The question is what strain along [110] under uniaxial stress brings the mean nearest-neighbour distance of Sc2AlGaN4 (I-4) to 1.967 Å, give or take 0.001 Å. It is settled by MACE-MPA-0 calculations in MACE. Runs are possible only at -3, -1.5, 0, +1.5 and +3 %.

First run at 0 %: the result is 1.976 Å. So far the result is too high. It is known that stretching a crystal usually moves its atoms apart. The search therefore moves to -3 %, which gives 1.967 Å. This lies close enough to the target of 1.967 Å, and the search stops after two runs.